At which strain along a shortest lattice vector under uniaxial stress does the band gap of Bi5SbTe8Se (single layer) reach 0.68 eV, within 0.01 eV? Calculations with PBEsol in the unnamed plane-wave code answer this. Each run must use one of the following settings: -0.75, 0, +0.75 and +1.5 %.

A first run at +0.75 % yields 0.72 eV.

This is too high, and one run does not show which way to go, so a second run is made at +1.5 %. It gives 0.68 eV. This is within the tolerance, so the search ends.